Using PBE in CP2K 2026.2, I vary the biaxial strain in the (11-20) plane until the mean nearest-neighbour distance of LiAlO2 (R-3m) is 1.9792 Å to within 0.0008 Å. The settings open to me are -0.8, 0, +0.8 and +1.6 %, and nothing else.

First setting tried: 0 %. Result: 1.9770 Å. The current value is too low, and stretching a crystal usually moves its atoms apart. That points me to +1.6 %, which came out at 1.9847 Å. The linear estimate from the last two runs is about +0.46 %. I used +0.8 %, the closest setting, and got 1.9808 Å. I found no setting that works. Between the adjacent settings 0 % and +0.8 % the result passes through 1.9792 Å, but neither run is within tolerance. The nearer one is +0.8 % at 1.9808 Å. Drawing a straight line between the two results, I would expect the target at roughly +0.46 %.